**Searching crystals of space group P-42m for a given elastic constant C33**

Which of 9 crystals of space group P-42m has an elastic constant C33 of 216 GPa, within 3 GPa? To answer this, the candidates are calculated one at a time with LDA in CP2K.

The following table collects known values. It lists the mean nearest-neighbour distance of each candidate, as found in earlier calculations.

| candidate | mean nearest-neighbour distance (Å) |
|---|---|
| Si5GeSn2 | 2.42 |
| Al4Bi2SbAs | 2.57 |
| CaCdHg6S8 | 2.53 |
| ZnAl2Te4 | 2.62 |
| Al4SbAsP2 | 2.42 |
| Ga2InSbN4 | 2.03 |
| Ga4SbAsP2 | 2.41 |
| In4SbAsP2 | 2.59 |
| Al2HgTe4 | 2.65 |

Earlier results for crystals of space group P-42m show that those with a larger mean nearest-neighbour distance mostly have a lower elastic constant C33. This guides the choice.

The first candidate is Al2HgTe4. Its elastic constant C33 comes out as 51 GPa.

This lies below the target. A crystal with a smaller mean nearest-neighbour distance is tried next: Ga2InSbN4, at 2.03 Å. The result is 216 GPa.

This is the crystal that was looked for. The search ends here.